Among 11 crystals that contain sodium, we looked for one with a volume per atom of 30.657 Å³, within 0.700 Å³. The volume per atom was calculated with PBE in VASP, candidate by candidate. The table below lists the known mean atomic mass of each candidate.

```
candidate   structure  mean atomic mass (u)
Na2FeO4          Cmcm                 23.69
Na2HfCoO4        C2/m                 43.42
Na2Hg          I4/mcm                 82.19
NaHgSb       P6_3/mmc                115.11
KNaCo4Se4        C2/m                 61.37
NaLiP2F12        R-3m                 19.99
NaHf2BiO6        P4mm                 68.49
NaLiTa2O6      P4/mmm                 48.78
KNa2Te3         P-62m                 77.98
NaZn3CrSi        C2/m                 49.87
Na2CdSe2O6       R-3m                 37.48
```

Earlier results for crystals that contain sodium showed a pattern. Those with a higher mean atomic mass mostly had a larger volume per atom. This guided the choice.

The first candidate was KNaCo4Se4. Its volume per atom came out as 19.229 Å³. Too low. The next candidate needed a higher mean atomic mass. Na2Hg had 82.19 u and gave 30.352 Å³. That was within the tolerance, so this crystal was the one sought. No more crystals were tried.